Finding the biaxial strain in the (0001) plane at which Zn5Hg2SeS6 (R3m) reaches a given density

At which biaxial strain in the (0001) plane would the density of Zn5Hg2SeS6 (R3m) come to 5.41 g/cm³, within 0.01 g/cm³? This was determined by PBE calculations in VASP 6.6.1. Runs were possible only at the following settings: -2.25, -1.5, -0.75 and 0 %.

The first run, at 0 %, gave 5.29 g/cm³.

At this point the result was too low. It is known that stretching a crystal usually lowers its density. The search therefore moved to −1.5 %, which gave 5.39 g/cm³.

The last step had gone the right way but not far enough, so the next run was made at −2.25 %, further on. It gave 5.45 g/cm³.

The search ended without a setting that met the tolerance. The target of 5.41 g/cm³ lay between the results for the neighbouring settings −2.25 % and −1.5 %, but neither was close enough. The closer of the two was −1.5 %, with 5.39 g/cm³. A straight line between the two results reached the target at about −1.75 %.